The aim is to find, among 13 crystals that contain strontium, one with a shear modulus of 25 GPa within 2 GPa. Candidates are calculated one at a time with PET-OMat-S in UPET 0.3.1. For each candidate, previous calculations provide the mean nearest-neighbour distance, as shown below.

```
candidate	mean nearest-neighbour distance (Å)
SrPdPt (P-4m2)	2.94
SrMgZnN2 (P2/m)	2.25
RbKBaSr5 (Amm2)	4.31
SrTiZnNi2 (Amm2)	2.50
SrEuSi3Ge (Imm2)	2.62
Sr2NiOsO6 (P4/mmm)	2.11
Sr4Sn2BiSbP4 (I4mm)	2.69
SrEuMg4Sb4 (P2/m)	2.98
BaSrIn4P4 (P-3m1)	2.77
SrSbH (R3m)	2.15
Sr2FePtO6 (P4/mmm)	2.14
Sr3CdFe2O6 (C2/m)	2.19
RbSr3AsSe2 (P4/mmm)	3.10
```

For crystals that contain strontium, previous results indicate that the shear modulus is mostly lower where the mean nearest-neighbour distance is larger. Candidates are chosen accordingly. For the first candidate, SrMgZnN2, the shear modulus is found to be 70 GPa. As the value is above the target, RbSr3AsSe2 is tried next, having a larger mean nearest-neighbour distance (3.10 Å). It yields 15 GPa. A straight line through the last two results puts the target at a mean nearest-neighbour distance of about 2.95 Å. Of the candidates left, SrPdPt comes nearest (2.94 Å), and it gives 39 GPa. Drawing a straight line through the two latest results gives a mean nearest-neighbour distance of about 3.03 Å. SrEuMg4Sb4, with 2.98 Å, is closest among those left and yields 25 GPa. This matches the target of 25 GPa within the tolerance, so the search is complete.